### Finding the pressure that gives GaCuSeO (P3m1) a desired change in volume per atom

At which pressure does the change in volume per atom of GaCuSeO (P3m1) come to -9.0 %, within 0.4 %? We settle this by calculations with r2SCAN in VASP. Calculations are available only at the following settings: 2.5, 5, 7.5 and 10 GPa.

We begin at 7.5 GPa and obtain -7.9 %. Since the result is too high and one point says nothing about the trend, we add a run at 5 GPa. It gives -5.7 %. The last step went the wrong way, so we go to the other side, to 10 GPa, which gives -9.8 %. Neither 7.5 GPa nor 10 GPa gives a result within the tolerance, although the target of -9.0 % lies between their results. Since they are neighbouring settings, there is nothing left to try. We report 10 GPa as the closest, with -9.8 %, and note that a straight line between the two results reaches the target near 8.9 GPa.